## Search over pressure for a chosen lattice parameter c of Al4GaInN6 (P3m1)

At which pressure does the lattice parameter c of Al4GaInN6 (P3m1) come to 15.53 Å, within 0.01 Å? Calculations with PBEsol in VASP answer this. At present, the runs are limited to 0, 2.5, 5, 7.5 and 10 GPa.

The search opens with a run at 2.5 GPa, which gives 15.50 Å. The value so far is too low. Since pressure usually shortens the lattice parameters, the next run uses 0 GPa, which gives 15.57 Å. Between 0 GPa and 2.5 GPa, two neighbouring settings, the results bracket 15.53 Å, but neither is within the tolerance. 2.5 GPa is the nearer of the pair and gives 15.50 Å. Drawing a straight line between the two results suggests that the target would be reached at about 1.4 GPa.